For Ba2HgB2O6 (R-3m), we want the pressure at which its density equals 6.52 g/cm³ within 0.03 g/cm³. Runs with PBE in GPAW 26.7.0 settle this. Only the settings 0, 2.5, 5 and 7.5 GPa were available for the calculations.

Starting with 0 GPa, we get 6.11 g/cm³. The value so far is too low. Since pressure raises the density, the next setting should lie on the side that corrects this, so we try 2.5 GPa, which gives 6.31 g/cm³. The straight line through the last two points meets the target at roughly 5.1 GPa. At 5 GPa, the closest available setting, the result is 6.50 g/cm³. That is close enough to the target of 6.52 g/cm³, and the search stops after three runs.